Matching a set electron affinity within films that contain cadmium

To find which of 11 films that contain cadmium reaches an electron affinity of 2.738 eV within 0.050 eV, the electron affinity is calculated for one candidate after another with SCAN in VASP. Geometries were taken from a prior relaxation with r2SCAN.

Earlier calculations give the band gap of each candidate:

| candidate | crystal structure | film | band gap (eV) |
|---|---|---|---|
| Cd2Sn3O8(110) | C2/m | 10.9 Å | 1.44 |
| CdGeAs2(110) | I-42d | 8.6 Å | 0.74 |
| Cd2HgTe2Se(11-20) | P3m1 | 4.5 Å | 1.76 |
| CdTe(11-20) | wurtzite | 6.9 Å | 2.08 |
| CdSnAs2(110) | I-42d | 8.6 Å | 0.78 |
| CdS(110) | zinc blende | 6.2 Å | 2.11 |
| Cd3SeS2(100) | Imm2 | 8.4 Å | 1.92 |
| Cd2TeSe(11-20) | P3m1 | 8.9 Å | 1.81 |
| CaCd2C3N6(010) | C2/m | 5.3 Å | 2.66 |
| CdHgS2(11-20) | R3m | 8.3 Å | 1.40 |
| ZnCdO2(11-20) | R3m | 6.9 Å | 1.12 |

For films that contain cadmium, previous results link a larger band gap to a smaller electron affinity in most cases, which informs the next choice. For Cd3SeS2(100), the first candidate, the electron affinity comes out as 4.256 eV. The result exceeds the target. Next is a crystal with a larger band gap, CaCd2C3N6(010) (2.66 eV), which gives 2.729 eV. This is the crystal that was looked for, after two runs.